At which biaxial strain in the (001) plane does Ni3Ru5 (Pmm2) attain a density of 11.75 g/cm³, within 0.02 g/cm³? The question was addressed by a series of PBEsol calculations in VASP 6.6.1. Of all conceivable settings, runs are possible only at -3.6, -2.4, -1.2 and 0 %.

At -1.2 %, the first calculation yielded 11.59 g/cm³. As the result is too low and stretching a crystal usually lowers its density, the search was moved accordingly. With -2.4 %, 11.74 g/cm³ was obtained. With this result inside the tolerance, the search was concluded after two runs.